## Control of the density of KCl (rock salt) by the share of Cl replaced by I

The task is to find the share of Cl replaced by I at which KCl (rock salt) has a density of 2.980 g/cm³, within 0.060 g/cm³, using PBEsol in Quantum ESPRESSO. Calculations are available only at the following settings: 0, 25, 50, 75 and 100 %.

Starting at 0 %, the value comes out as 2.054 g/cm³. Because the first setting lay at the limit of the range and the value came out too low, only one side is left to search. The run at 50 % gives 2.684 g/cm³.

The last two runs, joined by a straight line, meet the target at about 73 %. The run at 75 %, the nearest available, gives 2.965 g/cm³. With this value inside the tolerance, the search is complete after three runs.

The table lists each of these runs in sequence.

| share replaced (%) | density (g/cm³) |
|---|---|
| 0 | 2.054 |
| 50 | 2.684 |
| 75 | 2.965 |